An effective hole mass of 1.8 mₑ, within 0.1 mₑ, is the target of this search among 12 crystals of three elements. For each candidate, the effective hole mass is obtained from a separate PBE calculation in CP2K 2026.2. The crystal structures used here had been relaxed beforehand with PBEsol. The minimum direct gap of each candidate, known from earlier calculations, is listed below.

```json
[
  {"candidate": "MgTa2O6 (P4_2/mnm)", "minimum direct gap (eV)": 3.01},
  {"candidate": "Si2P2O (Cmc2_1)", "minimum direct gap (eV)": 1.55},
  {"candidate": "Ga5As4P (R3m)", "minimum direct gap (eV)": 0.63},
  {"candidate": "Si4Ge5Sn (Cm)", "minimum direct gap (eV)": 0.61},
  {"candidate": "CdPbSe2 (Pmn2_1)", "minimum direct gap (eV)": 0.96},
  {"candidate": "Li2SO4 (Cmcm)", "minimum direct gap (eV)": 6.57},
  {"candidate": "Ta2Te2S9 (Fdd2)", "minimum direct gap (eV)": 0.97},
  {"candidate": "Ga4In3P7 (R3m)", "minimum direct gap (eV)": 0.78},
  {"candidate": "Si2Ge3Sn (Imm2)", "minimum direct gap (eV)": 0.64},
  {"candidate": "In2AuCl3 (P-3m1)", "minimum direct gap (eV)": 1.26},
  {"candidate": "ScInN2 (R3m)", "minimum direct gap (eV)": 1.39},
  {"candidate": "PbPN3 (Amm2)", "minimum direct gap (eV)": 0.49}
]
```

For crystals of three elements, it is known from earlier results that a larger minimum direct gap is mostly accompanied by a larger effective hole mass. This trend is used to select the next candidate. The search starts with In2AuCl3, which gives 0.6 mₑ. The last result falls short of the target. A candidate with a larger minimum direct gap is therefore calculated: MgTa2O6 (3.01 eV), which yields 1.9 mₑ. The search ends here, since this crystal reaches the target of 1.8 mₑ within the tolerance after two runs.